We want to find the biaxial strain in the (001) plane that brings the density of Al2GaInS5O (P1) to 3.59 g/cm³, with a tolerance of 0.01 g/cm³, using SevenNet-l3i5 calculations in SevenNet. Runs are available only at -3, -1.5, 0, +1.5 and +3 %, and no intermediate settings may be used.

The first run, at -3 %, gives 3.66 g/cm³.

At this stage the value is too high. It is known that stretching a crystal usually lowers its density, and so the setting -1.5 % should bring the value closer to the target. The run gives 3.59 g/cm³. The result is within the tolerance of the target, so we stop here, having made two runs.